# Tuning the density of states near the Fermi level of Mn3Pt2W3 (P-6m2) by biaxial strain in the (11-20) plane

Using GPAW with PBEsol, we searched for the biaxial strain in the (11-20) plane that brought the density of states near the Fermi level of Mn3Pt2W3 (P-6m2) to 0.971 states/eV per atom, within a tolerance of 0.006 states/eV per atom. Only the settings -3, -1.5, 0, +1.5 and +3 % were available for the calculations.

The starting point was 0 %, with a result of 0.939 states/eV per atom. The result fell short of the target. Since one run could not indicate the direction, a further run followed at -1.5 %, which gave 0.910 states/eV per atom.

A linear estimate based on the last two runs gave about +1.7 %, and the next calculation was made at the nearest setting, +1.5 %. It gave 0.956 states/eV per atom. Drawing a straight line through the last two points gave an estimate of about +2.5 %. The nearest available setting was +3 %, which gave 0.971 states/eV per atom. The result was accordingly accepted as matching the target of 0.971 states/eV per atom, and the search was stopped.